### The minimum direct gap across crystals of four elements: finding a match to a target

Which of 11 crystals of four elements has a minimum direct gap of 4.74 eV, to within 0.10 eV? We calculate the minimum direct gap with r2SCAN in VASP, one candidate at a time. For each candidate the mean atomic mass is known in advance, as shown in the following table.

<table>
<tr><th>candidate</th><th>structure</th><th>mean atomic mass (u)</th></tr>
<tr><td>Pb4TeSeS2</td><td>C2/m</td><td>137</td></tr>
<tr><td>Sr2PtSeO6</td><td>C2/m</td><td>55</td></tr>
<tr><td>Mg3Zn3Te5Se</td><td>P3m1</td><td>82</td></tr>
<tr><td>LaHfNO2</td><td>Pmma</td><td>73</td></tr>
<tr><td>K2MgC2O6</td><td>R-3m</td><td>20</td></tr>
<tr><td>Ga2In2Te3Se</td><td>Fmm2</td><td>104</td></tr>
<tr><td>Rb2TaAgS4</td><td>Fddd</td><td>73</td></tr>
<tr><td>Sc3In3WO12</td><td>R3</td><td>45</td></tr>
<tr><td>Cd7Te5SeS</td><td>Cm</td><td>110</td></tr>
<tr><td>MgCd2HgS4</td><td>P3m1</td><td>72</td></tr>
<tr><td>ZnHgSeS</td><td>Pmm2</td><td>94</td></tr>
</table>

Earlier results for crystals of four elements show that those with a higher mean atomic mass mostly have a smaller minimum direct gap. This guides the choice of the next candidate. Our first choice is Rb2TaAgS4. Its minimum direct gap is 2.85 eV. To bring the value up, we pick K2MgC2O6, whose mean atomic mass of 20 u is lower. This yields 4.79 eV. The search is therefore over: this crystal meets the requirement.